We wish to determine the pressure that brings the change in volume per atom of CuAg2Sn (Pmm2) to −8.501 %, to within 0.500 %. The calculations are made in VASP with PBE. It should be kept in mind that runs are possible at 5, 10, 15 and 20 GPa and at no other settings.

At 20 GPa, the calculated value is −14.193 %. With the first run at an end of the range and its result too low, the remaining candidates lie on one side. 10 GPa is run next and gives −8.724 %. With this result the target is met within the tolerance. In total the search required two runs.